For 14 crystals of space group Amm2, the aim is to find one with a mean nearest-neighbour distance of 1.9645 Å (tolerance 0.0300 Å). The mean nearest-neighbour distance was obtained one candidate at a time, using PBEsol in the unnamed code. The mean atomic mass is already known for every candidate and is listed below.

```
candidate,mean atomic mass (u)
CaZrSi2,47
Al2Ga2SbN3,45
AgAu2Pd2Pt,152
NaLaZr2O6,44
Al3NiCuPt,66
GaCu2Ag4Sn,93
Fe3NiPdPt,88
Ti2Pd3MoGe3,81
Zn7CdO8,44
Zr2HfTiO8,45
Ag5BiS4Cl2,79
SiGe3SnPb2C,99
SrTi2PbO6,49
ZnCu5O6,40
```

The choice was guided by a trend seen in earlier results for crystals of space group Amm2: a higher mean atomic mass mostly comes with a larger mean nearest-neighbour distance.

1. CaZrSi2 was calculated first and gives 2.6217 Å.
2. To bring the result down, ZnCu5O6 was tried, having a lower mean atomic mass of 40 u. It gives 1.9539 Å.

With the target of 1.9645 Å matched within tolerance, the search ends at this crystal after two runs.